Which of 14 crystals of three elements has a longitudinal speed of sound of 7.710 km/s, within 0.100 km/s? The longitudinal speed of sound is calculated for one candidate at a time, with PBE in the unnamed plane-wave code.

Below is the mean nearest-neighbour distance of each candidate, taken from earlier calculations.

| candidate | structure | mean nearest-neighbour distance (Å) |
|---|---|---|
| VFeB2 | Amm2 | 1.988 |
| InAlSb2 | R3m | 2.737 |
| TiNbSi2 | Pmmm | 2.604 |
| Y4BiSb3 | Pm-3m | 3.118 |
| Li3SI | R3 | 2.537 |
| Ba3Zr2O7 | I4/mmm | 2.274 |
| Mg2SnO4 | Pbam | 2.052 |
| CrHO2 | Pnma | 1.401 |
| Zr3HfO8 | C222 | 2.079 |
| CrW2O9 | Cmmm | 1.863 |
| SrNbO3 | cubic perovskite | 2.199 |
| Ga2SbP | P-4m2 | 2.516 |
| ScGaO3 | R-3c | 1.882 |
| ScNbO4 | C2/c | 1.936 |

A rule from earlier results applies to crystals of three elements. Those with a larger mean nearest-neighbour distance mostly have a lower longitudinal speed of sound. So the mean nearest-neighbour distance guides the choice. First up: Ga2SbP, with a longitudinal speed of sound of 4.637 km/s. Too low. We move to a smaller mean nearest-neighbour distance and pick CrW2O9 (1.863 Å). The result is 7.612 km/s. The result matches 7.710 km/s within the tolerance. The search among the crystals stops here.